### A search over uniaxial strain along z for a target volume per atom in Ti (hcp)

For Ti (hcp), we look for the uniaxial strain along z that gives a volume per atom of 17.48 Å³, accepting a deviation of 0.01 Å³. The runs are done with the unnamed code at the PBE level. Each run must use one of the settings -1.63, -1.03, 0, +0.44 and +0.63 %. Other settings are not available.

The first run, at -1.03 %, gives 17.23 Å³. Known from physics: stretching a crystal usually gives it more volume. With the current value too low, the search moves to 0 % and obtains 17.41 Å³.

A straight line through the two latest points gives about +0.40 %. We run the nearest available setting, +0.44 %, and get 17.49 Å³. This lies within the tolerance around the target of 17.48 Å³, so the search ends after three runs.